A worked search: maximum gap near the Fermi level across point defects in crystals that contain bismuth

In this example we search 11 point defects in crystals that contain bismuth for one with a maximum gap near the Fermi level of 2.1 eV, within 0.1 eV. Each candidate's maximum gap near the Fermi level is calculated in turn with PBEsol in Quantum ESPRESSO. From earlier calculations we already know the distance to the site's neighbours of each candidate:

\begin{tabular}{lrrr}
\hline
candidate & crystal structure & defect & mean distance to neighbours (Å) \\
\hline
Na3BiO4 & Cmmm & 25\% N, −0.8\% biaxial strain in the (001) plane & 2.39 \\
Ca3BiN & Pm-3m & 14.3\% Sn & 3.39 \\
SiBi12O20 & I23 & H-doped, cell of 33 atoms & 2.23 \\
AlBiO3 & R3c & 12.5\% Sn & 2.04 \\
BiSbO4 & Cmmm & Cl-doped, cell of 24 atoms & 2.53 \\
BiFeO3 & R3c & Pb-doped, cell of 30 atoms & 2.54 \\
Ba2TaBiO6 & R-3 & Sb-doped, cell of 40 atoms & 2.32 \\
Bi2SO2 & I4/mmm & N-doped, cell of 25 atoms & 2.24 \\
Sc2Ni2BiSb & R3m & 25\% Se & 2.58 \\
Al4Bi2O9 & Pbam & F-doped, cell of 30 atoms & 1.86 \\
Bi2SeO2 & I4/mmm & F-doped, cell of 25 atoms & 2.47 \\
\hline
\end{tabular}

For point defects in crystals that contain bismuth, earlier results suggest that the maximum gap near the Fermi level is mostly smaller where the distance to the site's neighbours is larger. This is our guide in choosing the next candidate.

We start with Pb-doped BiFeO3, whose maximum gap near the Fermi level comes out as 0.3 eV.

Since the value is too low, we look for a smaller distance to the site's neighbours. AlBiO3 with 12.5% Sn has 2.04 Å, and its result is 2.5 eV.

The last two results define a straight line that reaches the target at a distance to the site's neighbours of about 2.13 Å. H-doped SiBi12O20, with 2.23 Å, is the closest of the remaining crystals, and it gives 2.1 eV.

The result is near enough to 2.1 eV, and this crystal is the one we wanted.